I looked for the biaxial strain in the (100) plane at which Al2CuRu (P4/mmm) has a volume per atom of 13.33 Å³, allowing 0.02 Å³ either way, and used PBE in VASP for every run. The settings are limited to -3, -2, -1 and 0 %, so any run has to use one of them.

The first run, at -2 %, gave 13.21 Å³. At this point the result was too low. It is known that stretching a crystal usually gives it more volume, and that told me which side to search on. The next setting was -1 %, with a result of 13.34 Å³. Since this lies within the tolerance, no further runs were needed. The search took two runs in total. By interpolating between the runs, I place the exact target of 13.33 Å³ at about -1.08 %.